Matching a target ionisation energy within films that contain zirconium

We ask which of 11 films that contain zirconium has an ionisation energy of 5.86 eV, within 0.10 eV, and calculate the ionisation energy one candidate at a time with PBE in VASP 6.6.1. Each candidate already has a calculated mean nearest-neighbour distance, shown in the table.

```
candidate       crystal structure                     film  mean nearest-neighbour distance (Å)
Zr2SnO6(010)                    –   8 Å, Sn at the surface                                2.027
Li2ZrO3(010)                 C2/c                   13.6 Å                                2.002
Sr2ZrTiO6(100)               I4/m                   11.4 Å                                2.061
ZrCoSb(110)          half-Heusler                    4.3 Å                                2.419
ZrPtSi(110)          half-Heusler                   10.8 Å                                2.571
Zr5Se2O8(001)                   –  14 Å, Se at the surface                                2.149
Sr2ZrSnO6(100)               I4/m                   11.6 Å                                2.145
Ce2ZrO6(10-10)              P-3m1                   13.2 Å                                2.165
Zr2SiSnO8(100)              I-4m2                   10.2 Å                                1.857
ZrO2(100)                P4_2/mnm                    9.8 Å                                2.020
ZrSiO4(110)              I4_1/amd                    4.7 Å                                1.739
```

The choice follows a trend in earlier results for films that contain zirconium: a larger mean nearest-neighbour distance usually comes with a lower ionisation energy.

The search starts with Ce2ZrO6(10-10) and yields 5.37 eV. The value falls short, so we move to Sr2ZrTiO6(100), with a smaller mean nearest-neighbour distance of 2.061 Å. It returns 6.03 eV. A linear estimate from the last two results suggests a mean nearest-neighbour distance of about 2.088 Å. Among those left, Sr2ZrSnO6(100) is closest with 2.145 Å. Its result is 5.95 eV. With this result the search finds its crystal and stops after three runs.